At which share of Ru replaced by Co does the shear modulus of AlRu (CsCl type) come to 120.39 GPa, within 2.00 GPa? Calculations with PET-MAD-S 1.6 in UPET 0.3.1 answer this. The available settings are limited to 0, 25, 50, 75 and 100 %, and no runs are possible between or beyond them.

The first run, at 50 %, gives 133.11 GPa. That is above the target, but one point does not tell which way to go. A run at 25 % gives 121.37 GPa. The value falls within the tolerance of the target, which completes the search in two runs.